**Selecting among crystals of space group P-3m1 a crystal with a chosen density**

In this example we ask which of 9 crystals of space group P-3m1 has a density of 5.2 g/cm³, within 0.3 g/cm³. The density is calculated for one candidate at a time, using PBE in VASP.

We already know the mean atomic mass of all candidates. It is listed below.

| candidate | mean atomic mass (u) |
|---|---|
| Sn2Bi2S | 137.49 |
| Sn2H3Br | 53.39 |
| ZrH5 | 16.04 |
| MgIr2H2 | 82.15 |
| Al3P2 | 28.58 |
| BeCd3S4 | 59.31 |
| B2SbP3 | 39.38 |
| Hg3P2 | 132.74 |
| Si2P | 29.05 |

To choose among the candidates, we can draw on earlier results for crystals of space group P-3m1. In these, crystals with a higher mean atomic mass mostly have a higher density. We begin with Hg3P2. Its density comes out as 9.7 g/cm³. This is too high, so we next choose a crystal with a lower mean atomic mass: BeCd3S4, whose mean atomic mass is 59.31 u. It gives 5.2 g/cm³. Since the value lies within the tolerance, this is the crystal we set out to find. In total the search required two runs.